Search among crystals that contain lutetium for a crystal with a set c-axis thermal expansion coefficient at 300 K

It is to be found which of 14 crystals that contain lutetium reaches a c-axis thermal expansion coefficient at 300 K of 7.6 ×10⁻⁶/K to within 0.8 ×10⁻⁶/K. For this, PBEsol calculations in VASP are run on one candidate at a time. Earlier calculations provide the bulk modulus of every candidate, as shown below.

```json
[
  {"candidate": "LuAg2 (I4/mmm)", "bulk modulus (GPa)": 96.02},
  {"candidate": "LuTlTe2 (R-3m)", "bulk modulus (GPa)": 37.02},
  {"candidate": "LuCuS2 (P3m1)", "bulk modulus (GPa)": 89.09},
  {"candidate": "LuTlS2 (R-3m)", "bulk modulus (GPa)": 53.58},
  {"candidate": "LuPO4 (I4_1/amd)", "bulk modulus (GPa)": 157.13},
  {"candidate": "LuTlSe2 (R-3m)", "bulk modulus (GPa)": 46.75},
  {"candidate": "RbLuSe2 (R-3m)", "bulk modulus (GPa)": 40.68},
  {"candidate": "RbLuS2 (R-3m)", "bulk modulus (GPa)": 48.69},
  {"candidate": "CsLuS2 (R-3m)", "bulk modulus (GPa)": 47.62},
  {"candidate": "LuScP2O8 (I-4m2)", "bulk modulus (GPa)": 159.97},
  {"candidate": "KLuS2 (R-3m)", "bulk modulus (GPa)": 49.10},
  {"candidate": "Lu2VPO8 (I-4m2)", "bulk modulus (GPa)": 149.64},
  {"candidate": "LuYP2O8 (I-4m2)", "bulk modulus (GPa)": 151.73},
  {"candidate": "LuAu2 (I4/mmm)", "bulk modulus (GPa)": 126.93}
]
```

The selection is guided by a trend seen in earlier results for crystals that contain lutetium: where the bulk modulus is higher, the c-axis thermal expansion coefficient at 300 K is mostly smaller.

A first calculation was made for LuAu2, giving 11.5 ×10⁻⁶/K.

The last result lies above the target, which points to a crystal with a higher bulk modulus. LuPO4, at 157.13 GPa, produces 5.3 ×10⁻⁶/K.

From a straight line through the last two points, the target is expected at a bulk modulus of about 145.93 GPa. The run was made for Lu2VPO8, whose bulk modulus of 149.64 GPa is closest, giving 6.7 ×10⁻⁶/K.

The search has been concluded without a match. On the basis of the results obtained so far and the rule used to guide the search, the wanted crystal is expected to have a bulk modulus between 126.93 GPa and 149.64 GPa, but none of the untried candidates falls in that range. The closest result, 6.7 ×10⁻⁶/K, was obtained for Lu2VPO8.